Among 12 crystals that contain oxygen, one with a density of 4.626 g/cm³ ± 0.100 g/cm³ is sought. Each candidate is calculated in turn, using PET-OMAD-S in UPET.

Known mean atomic mass for all candidates:

```
candidate,structure,mean atomic mass (u)
Ba2CaHf3O9,Amm2,66.3
ScWO4,Cmmm,48.8
CaMgGe2O6,R-3,30.6
Si3PbO8,Immm,35.0
TaVO5,Cm,44.6
KSrHfBiO6,F-43m,61.0
Sr2ScAsO6,P4/mmm,39.1
Sr2Cl2O,Cmmm,52.4
SrCaTi2O6,I-42m,31.9
BaO,P6_3/mmc,76.7
MgSiO3,C2/c,20.1
OsTcO6,P4/mmm,47.9
```

For crystals that contain oxygen, earlier results indicate that mean atomic masses and densities mostly rise together. Candidates are chosen accordingly.

The first candidate is CaMgGe2O6, with a density of 4.141 g/cm³. That is too low. Next comes a crystal with a higher mean atomic mass: Si3PbO8, at 35.0 u. It gives 6.190 g/cm³. From a straight line through the last two points, the target corresponds to a mean atomic mass of about 31.6 u. SrCaTi2O6, at 31.9 u, comes nearest among those left and yields 4.656 g/cm³. This crystal satisfies the search for 4.626 g/cm³. Total: three runs.